Picking out one of the crystals of space group Pmn2_1 that contain bismuth with a given volume per atom

We have 9 crystals of space group Pmn2_1 that contain bismuth and want the one whose volume per atom is 17.16 Å³, within 0.40 Å³. Each candidate gets its own PBEsol calculation in VASP, one after another.

To guide the choice, this is the mean atomic mass of every candidate, already known:

```
candidate,mean atomic mass (u)
ZnBi2O6,64
MgBi2O6,60
InPd2Bi,134
FeBiI,131
MnGaFeBi,97
TaBiO4,76
InNi2Bi,110
Bi2IBrO2,109
InPt2Bi,178
```

Among earlier results for crystals of space group Pmn2_1 that contain bismuth, those with a higher mean atomic mass mostly have a larger volume per atom, so that is what guides the choice here. Our first pick is InPt2Bi. It comes out at 19.93 Å³. We're above the target, so we pick InPd2Bi, whose mean atomic mass of 134 u is lower. That gives 19.49 Å³. The value lies above the target. A crystal with a lower mean atomic mass should help, so InNi2Bi (110 u) is next, giving 16.93 Å³. So the search stops here, since this crystal is the one we were after, found after three runs.